Search across 13 crystals that contain niobium. Target maximum zone-centre phonon frequency without LO shift: 554.75 cm⁻¹ ± 20.00 cm⁻¹. Each candidate is run with PBEsol in GPAW.

Volume per atom of the candidates, from earlier calculations:

| candidate | structure | volume per atom (Å³) |
|---|---|---|
| NbCoRu2 | P4/mmm | 13.41 |
| NbAlO4 | P-4m2 | 9.71 |
| YNbO4 | P2_1 | 11.71 |
| NbCu | CsCl type | 14.74 |
| MgTaNbO6 | P4_2nm | 11.38 |
| TaNbP2 | Imm2 | 15.52 |
| NbCoPb | half-Heusler | 17.78 |
| TiNb2AlC2 | P6_3/mmc | 12.82 |
| NbBC2 | P6_3mc | 10.04 |
| NbAl | WC type | 16.92 |
| NbFeAs | half-Heusler | 14.95 |
| Nb2AsP | Pmm2 | 16.34 |
| NbN | rock salt | 10.44 |

Earlier results for crystals that contain niobium show that a larger volume per atom mostly comes with a lower maximum zone-centre phonon frequency without LO shift. This guides the choice of candidate.

The first crystal calculated is NbBC2, with a maximum zone-centre phonon frequency without LO shift of 845.86 cm⁻¹.

The result is above target, so NbCoRu2, with a larger volume per atom of 13.41 Å³, is next. It gives 230.86 cm⁻¹.

From a linear estimate, the target lies at a volume per atom of about 11.64 Å³. YNbO4 has 11.71 Å³ and yields 752.35 cm⁻¹.

A straight line through the last two results puts the target at a volume per atom of about 12.35 Å³. Closest remaining: TiNb2AlC2 (12.82 Å³), giving 670.75 cm⁻¹.

After four runs, the search stops here. The trend in the results and the search rule place the wanted volume per atom between 12.82 Å³ and 13.41 Å³, and no untried crystal has a value there. The nearest was TiNb2AlC2's, at 670.75 cm⁻¹.